Which of 11 tantalum-doped crystals had a substitution energy of -6.3 eV, within 0.2 eV? To find out, we calculated the substitution energy of one candidate at a time, using SevenNet-0 in SevenNet 0.13.0.

The change in volume per atom of each candidate was already known from earlier calculations. We listed these values in the table below.

| candidate | crystal structure | defect | change in volume (%) |
|---|---|---|---|
| ZrHf3N4 | Pm-3m | Ta-doped, cell of 32 atoms | -0.856 |
| ZrHf2TiO8 | P-42m | Ta-doped, cell of 48 atoms | -0.747 |
| KLaRu2O6 | Amm2 | Ta-doped, cell of 30 atoms | 1.353 |
| Hf4WC5 | R-3m | Ta-doped, cell of 30 atoms | -0.519 |
| GeSn3O8 | Immm | Ta-doped, cell of 24 atoms | 0.709 |
| MoSiGe | I4mm | Ta-doped, cell of 27 atoms | 0.988 |
| Nb2Cr2CN | P4mm | Ta-doped, cell of 24 atoms | -0.141 |
| ZrHfSi2O8 | I-4m2 | Ta-doped, cell of 48 atoms | -0.377 |
| Nb2CN | P-3m1 | Ta-doped, +2% biaxial strain in the (0001) plane, cell of 36 atoms | -0.035 |
| NbWC | P3m1 | Ta-doped, cell of 27 atoms | 0.556 |
| WGe2 | Immm | Ta-doped, +0.8% biaxial strain in the (100) plane, cell of 27 atoms | 0.703 |

We used a trend seen in earlier results for tantalum-doped crystals: those with a larger change in volume per atom mostly had a lower substitution energy. This guided which candidate we picked.

We started with Ta-doped Nb2Cr2CN. Its substitution energy was -0.2 eV. We were above the target. Following the rule of thumb, we tried Ta-doped KLaRu2O6, whose change in volume per atom of 1.353 % is larger. The result was -6.4 eV. This crystal met the target of -6.3 eV within the tolerance, so we stopped.